Using r2SCAN in the unnamed code, I searched for the pressure at which LaVO4 (I4_1/amd) has a minimum optical phonon frequency of 56.18 cm⁻¹, to within 2.00 cm⁻¹. The available runs cover 0, 1.5, 3 and 4.5 GPa and nothing in between.

I start at 0 GPa and get 83.92 cm⁻¹.
My first run used a setting at one end of the available range, and the value came out too high. That left only the settings on one side. I ran 1.5 GPa next, and it gave 71.49 cm⁻¹.
By a linear estimate from the last two runs, the target lies near 3.3 GPa. I run the closest available setting, 3 GPa, and get 56.66 cm⁻¹.
That meets the target: at 3 GPa the value is 56.66 cm⁻¹, reached after three runs.